The aim is to find, among 11 crystals that contain tantalum, one with a formation energy of -0.9217 eV/atom ± 0.1000 eV/atom. Candidates are calculated one by one with r2SCAN in the unnamed plane-wave code.

Earlier calculations provide the mean nearest-neighbour distance for all candidates. They are listed here.

```
candidate  structure  mean nearest-neighbour distance (Å)
Ti3TaMn4        C2/m                                 2.57
K2TaNbO6       Fm-3m                                 2.16
TaNbGe          P3m1                                 2.62
NaLiTa2O6        R32                                 2.02
Ta2VN3           R32                                 2.17
Zr2Ta2CN        P3m1                                 2.22
TaWSi2Ge2     P4/mmm                                 2.64
ZrHfTa2O8       Pmmm                                 2.05
TaNb3O8         Cmmm                                 2.00
Ta3Pt          Pm-3n                                 2.66
TaCrC2        P4/mmm                                 2.17
```

The choice is guided by earlier results for crystals that contain tantalum. In these, the formation energy is mostly higher where the mean nearest-neighbour distance is larger. We start with TaWSi2Ge2, which gives -0.1709 eV/atom. This is too high. A crystal with a smaller mean nearest-neighbour distance is next: TaNbGe, with 2.62 Å. It gives 0.0195 eV/atom. The result for TaNbGe moved away from the target, against the rule of thumb. The mean nearest-neighbour distance is not all that counts. The search continues. To bring the value down, a crystal with a smaller mean nearest-neighbour distance is chosen. This is Ti3TaMn4 (2.57 Å), which gives -0.0904 eV/atom. Too high. Next is Ta2VN3, whose mean nearest-neighbour distance is smaller at 2.17 Å. The result is -1.3248 eV/atom. The value is below the target, so we pick a larger mean nearest-neighbour distance. Zr2Ta2CN has 2.22 Å and gives -0.9300 eV/atom. That is within the tolerance, so this crystal is the one sought. The search took five runs.